Screening crystals of space group Pmm2 that contain phosphorus for a chosen minimum direct gap

I look among 16 crystals of space group Pmm2 that contain phosphorus for one with a minimum direct gap of 1.45 eV, to within 0.05 eV. Each candidate is calculated in turn with PBEsol in Quantum ESPRESSO. The formation energy of every candidate is known from earlier calculations. I list them here.

| candidate | formation energy (eV/atom) |
|---|---|
| AlGa3Sb2P2 | −0.215 |
| Al3InAsP3 | −0.441 |
| Al2In2AsP3 | −0.362 |
| Al3InSbP3 | −0.331 |
| Al4Sb3P | −0.201 |
| AlGa3P3N | −0.429 |
| AlIn3SbP3 | −0.205 |
| GaInAsP | −0.252 |
| AlInSbP | −0.180 |
| AlInAsP | −0.338 |
| Mg3AsP | −0.554 |
| Al2Ga4AsP5 | −0.438 |
| Al6Sb5P | −0.173 |
| MgZnPI | −0.549 |
| AlIn3As2P2 | −0.260 |
| B3AsP2 | −0.289 |

My choice follows earlier results for crystals of space group Pmm2 that contain phosphorus, in which a higher formation energy mostly came with a smaller minimum direct gap.

First candidate: AlIn3As2P2. Its minimum direct gap comes out as 0.53 eV. Below target, so I go to Al3InAsP3, with a lower formation energy of −0.441 eV/atom, and get 1.42 eV. This is the crystal sought. Search finished after two runs.